The question is at which pressure the change in volume per atom of Mo4Te4Se3S (Cm) reaches -7.37 %, within 0.40 %. I answered it with r2SCAN+rVV10 calculations in VASP 6.6.1. The settings available are 2, 4, 6 and 8 GPa. No other values can be run.

At 6 GPa the result is -9.85 %. Too low, but a single run doesn't show the trend. A second run at 2 GPa gives -4.42 %. The linear estimate through the last two runs is about 4.2 GPa. Running the nearest setting, 4 GPa, gives -7.45 %. The result is within the tolerance around the target, which ends the search after three runs.

The table below lists every run from above in the order it was carried out.

\begin{tabular}{lr}
\hline
pressure (GPa) & change in volume (\%) \\
\hline
6 & -9.85 \\
2 & -4.42 \\
4 & -7.45 \\
\hline
\end{tabular}